Aim: find the pressure at which MgTe (P4_2/mnm) has a mean nearest-neighbour distance of 2.7475 Å, within 0.0020 Å. Method: PBEsol, run in VASP 6.6.1. The choice is restricted to 0, 0.5, 1 and 1.5 GPa.

A first run is made at 0 GPa. It gives 2.7729 Å. The value so far is too high. Since pressure usually brings the atoms closer together, the next setting is 0.5 GPa, on the side this points to. It gives 2.7593 Å. The last two runs, joined by a straight line, point to about 0.93 GPa. The run is made at 1 GPa, the nearest setting, and gives 2.7467 Å. That is within the tolerance, so the search ends here.